The aim is to find the pressure at which Zn2Hg2TeSe3 (Pm) has a lattice parameter a of 6.92 Å, within 0.01 Å. Method: PBEsol in the unnamed code. The available settings are 0, 2, 4 and 6 GPa, and no others can be run.

At 0 GPa the result is 7.01 Å. The value so far is too high. Since pressure usually shortens the lattice parameters, the next setting is 4 GPa. It gives 6.90 Å.

The target lies between the results at 0 GPa and 4 GPa. The next run, at 2 GPa between them, gives 6.95 Å. No available setting reaches 6.92 Å within the tolerance. The results for 2 GPa and 4 GPa, which are neighbours, enclose it. Of these, 4 GPa is closer, giving 6.90 Å. Drawing a straight line between them, the target is met near 3.2 GPa.